I searched 11 crystals that contain tellurium for a Young's modulus of 70.76 GPa, allowing 3.00 GPa. The calculations were made with PET-OMAD-S+D3(BJ) in UPET, one candidate after another.

For each candidate, the volume per atom has been calculated previously and is given in the following table.

```
candidate       structure  volume per atom (Å³)
BiSb5Te6Se3            Cm                28.327
Al4Te2SeS              Cm                25.343
Zn6Te2Se3S             C2                22.771
Al3GaTeSe3             Cm                24.512
Cd4Te3Se             Pmm2                31.444
Zn3Cd2HgTe3Se3       P31m                27.128
W2TeSe3             P-3m1                19.815
Mg3TeSe2           P6_3mc                27.366
In4GeSb2Te          I-42m                32.183
Zn2CdHg2Te5          Imm2                30.607
W2MoTeS5               Cm                17.638
```

For crystals that contain tellurium, earlier results indicate that the Young's modulus is mostly lower where the volume per atom is larger. The choice of candidates followed this. I began with Al3GaTeSe3, whose Young's modulus came out as 51.06 GPa. Since this falls short of the target, I turned to a crystal with a smaller volume per atom, namely W2TeSe3 (19.815 Å³), and obtained 116.15 GPa. A linear estimate from the last two results gives a volume per atom of about 23.090 Å³. The closest remaining candidate is Zn6Te2Se3S, with 22.771 Å³, which gave 70.44 GPa. This crystal is therefore the one sought, found after three runs.